## Setting the band gap of TeO3 (R-3c) by adjusting the pressure

Question: at which pressure does the band gap of TeO3 (R-3c) reach 3.059 eV, within 0.030 eV? Calculations with HSE06@PBE in GPAW 26.7.0 answer it. Relaxation of the structures was done earlier with PBE, not with the method used here. The only available settings are 0, 5, 10 and 15 GPa.

First run at 0 GPa: 2.389 eV. The opening run took the outermost setting and fell short of the target. This leaves a single direction open. Moving to 5 GPa gives 2.667 eV.

From the last two runs, a straight line points to about 12.1 GPa. Running at the nearest setting, 10 GPa, gives 2.870 eV. The linear estimate from the last two runs is about 14.7 GPa, so the next run is at 15 GPa, the nearest setting: 3.043 eV. This is within tolerance of the target, so the search ends.